Target: a defect formation energy of 5.8 eV, within 0.5 eV, among 11 lanthanum vacancies. Candidates were calculated one by one with r2SCAN in VASP.

For each candidate, the outward shift of the neighbours from earlier calculations is as follows:

| candidate | crystal structure | defect | mean outward shift of neighbours (Å) |
|---|---|---|---|
| LaRhSi3 | I4mm | La vacancy, cell of 24 atoms | -0.1 |
| La4BiSb3 | Pm-3m | La vacancy (next to 6 Sb), cell of 31 atoms | 0.1 |
| La3Al11 | Immm | La vacancy (site 2 of 2), cell of 27 atoms | 0.0 |
| LaFeSi | P4/nmm | La vacancy, cell of 23 atoms | 0.0 |
| LaCl3 | P6_3/m | La vacancy, cell of 23 atoms | 0.1 |
| LaGaO3 | R-3c | La vacancy, cell of 29 atoms | 0.1 |
| LaMgNi4 | F-43m | La vacancy, cell of 23 atoms | -0.2 |
| LaNi2Si | R-3m | La vacancy, cell of 31 atoms | 0.0 |
| LaCuSeO | P4/nmm | La vacancy, cell of 31 atoms | 0.2 |
| LaMg2 | cubic Laves | La vacancy, cell of 23 atoms | 0.0 |
| LaSe | rock salt | La vacancy, cell of 31 atoms | 0.0 |

Among earlier results for lanthanum vacancies, those with a larger outward shift of the neighbours mostly have a higher defect formation energy, which guides the choice here.

We began with the La vacancy in LaMgNi4, which gives 2.6 eV.

Too low. A larger outward shift of the neighbours should help, so the La vacancy in LaRhSi3 (-0.1 Å) comes next, giving 4.7 eV.

The value is too low, so the next candidate, the La vacancy in La3Al11, has a larger outward shift of the neighbours (0.0 Å). It yields 3.5 eV.

The result for the La vacancy in La3Al11 moved away from the target, against the rule of thumb, so the outward shift of the neighbours is not all that counts. The search continues. Since the value falls short, we chose the La vacancy in La4BiSb3, with a larger outward shift of the neighbours of 0.1 Å, and obtained 6.1 eV.

That identifies the crystal sought, and no further candidates are needed.